The task is to find which of 9 crystals that contain lithium has a minimum direct gap of 5.8 eV, within 0.1 eV. The minimum direct gap is calculated for one candidate at a time, with PW91 in ABINIT 10.8.3. Before these calculations, the structures had been relaxed with PBEsol.

The mean atomic mass of every candidate is already known. It is listed below.

| candidate | structure | mean atomic mass (u) |
|---|---|---|
| LiNbO3 | C2/m | 29.57 |
| LiBiO3 | R-3 | 52.78 |
| Li7BiO6 | R3 | 25.25 |
| LiTaO3 | R-3 | 47.18 |
| Li8PbO6 | R-3 | 23.91 |
| KLiTa2O6 | R3 | 50.39 |
| Li7TaO6 | R3 | 23.25 |
| Li2AgCl3 | Immm | 38.02 |
| Li8HfO6 | R-3 | 22.00 |

Among crystals that contain lithium, a higher mean atomic mass mostly goes with a smaller minimum direct gap. Earlier results show this. The choice of candidate follows from it.

First candidate: Li8PbO6. The calculation gives 2.7 eV.

The value falls short. A lower mean atomic mass should help. Li8HfO6 has 22.00 u and gives 5.8 eV.

The match is found. The search ends here, after two runs.